The task was to determine at which biaxial strain in the (11-20) plane Al2FeCoAs2 (R-3m) has a maximum atomic spin moment of 0.43 μB to within 0.01 μB. I answered it with PBE runs in GPAW 26.7.0. Calculations can be carried out at -2, -1, 0, +1 and +2 % and at no other setting.

I started at 0 % and obtained 0.37 μB. The value is below the target. To find the direction, I tried -1 %, which gave 0.33 μB. The direction was wrong, so the next run was at +1 %. It gave 0.43 μB. The result lies within the tolerance of the target, so no further runs are needed.